**Looking through crystals of space group Fm-3m that contain oxygen for the right lattice parameter a**

Using the unnamed code with r2SCAN+rVV10, I went through 13 crystals of space group Fm-3m that contain oxygen one at a time to find one with a lattice parameter a of 8.14 Å, within 0.02 Å. Here is the known mean atomic mass for every candidate:

```
candidate  mean atomic mass (u)
Sr2HfSnO6                 56.84
Sr2HfGeO6                 52.24
Ba2ZrTiO6                 50.97
Ba2HfTiO6                 59.70
Ba2ZrSnO6                 58.06
La2AlFeO6                 45.66
ZrNbPb2O6                 69.45
Ba2TiPbO6                 62.57
Mg2TaAlO6                 35.25
Ba2TaInO6                 66.64
Ba2ZrPbO6                 66.91
TaAlPb2O6                 71.83
ZrSnPb2O6                 72.03
```

The choice leans on earlier results for crystals of space group Fm-3m that contain oxygen, where a higher mean atomic mass has mostly meant a larger lattice parameter a.

Starting with La2AlFeO6, the calculated lattice parameter a is 7.69 Å.

Too low. Going to a higher mean atomic mass, I picked Ba2TiPbO6 (62.57 u), which gives 8.24 Å.

A linear estimate from the two most recent results suggests a mean atomic mass of approximately 59.50 u. The nearest remaining candidate is Ba2HfTiO6, with 59.70 u, which yields 8.14 Å.

That is the one. Finished after three runs.